A crystal with a maximum zone-centre phonon frequency without LO shift of 798.8 cm⁻¹, within 2.0 cm⁻¹, was searched for among 8 crystals of space group P4_2/mnm that contain oxygen. To this end, the maximum zone-centre phonon frequency without LO shift was computed with the chgnet package, using CHGNet 0.3.0, for one candidate at a time.

Below, the bulk modulus known from earlier calculations is tabulated for each of the candidates.

| candidate | bulk modulus (GPa) |
|---|---|
| Al2MoO6 | 179.64 |
| SnO2 | 147.50 |
| GeO2 | 184.45 |
| TiO2 | 196.67 |
| Ga2MoO6 | 146.09 |
| HfO2 | 215.81 |
| SiO2 | 208.20 |
| In2MoO6 | 130.68 |

Earlier results for crystals of space group P4_2/mnm that contain oxygen show that those with a higher bulk modulus mostly have a higher maximum zone-centre phonon frequency without LO shift. This trend was used to guide the choice of candidates.

For Ga2MoO6, the first candidate, the maximum zone-centre phonon frequency without LO shift was calculated as 737.4 cm⁻¹.

The value being below the target, the next candidate was GeO2, which has a higher bulk modulus (184.45 GPa). It gave 766.6 cm⁻¹.

Since the value fell short of the target, SiO2, with a higher bulk modulus of 208.20 GPa, was calculated next, yielding 855.9 cm⁻¹.

Fitting a straight line to the last two results pointed to a bulk modulus of about 193.01 GPa. Next was TiO2, with 196.67 GPa, the nearest available. Result: 797.4 cm⁻¹.

This crystal is therefore the one that was sought, and the search was ended.